# Screening of crystals of space group Pmm2 for a target volume per atom

Among 12 crystals of space group Pmm2, a crystal with a volume per atom of 20.67 Å³ (tolerance 0.60 Å³) is sought. Candidates are calculated one after the other with r2SCAN+D3(BJ) using VASP.

The mean atomic mass of each candidate is already known and is listed below.

| candidate | mean atomic mass (u) |
|---|---|
| TaNb2MoSe8 | 91 |
| W2SeS3 | 90 |
| NbReWSnS8 | 70 |
| V2ReWS8 | 61 |
| TaNbW2S8 | 75 |
| ZnCdSn2O4 | 60 |
| GaB3AsN3 | 27 |
| Zn4Te3Se | 90 |
| TaWMo2Se8 | 99 |
| VReMo2S8 | 57 |
| Cd4Te3Se | 114 |
| GaBN2 | 27 |

In earlier results for crystals of space group Pmm2, the mean atomic mass and the volume per atom mostly rise together: a higher mean atomic mass is accompanied by a larger volume per atom. The choice of candidates follows this trend. Starting with W2SeS3, the result is 18.62 Å³. The value falls short of the target. Next, TaWMo2Se8 is chosen for its higher mean atomic mass (99 u), and 20.84 Å³ is obtained. The target, 20.67 Å³, is met by this crystal, which is therefore the one sought.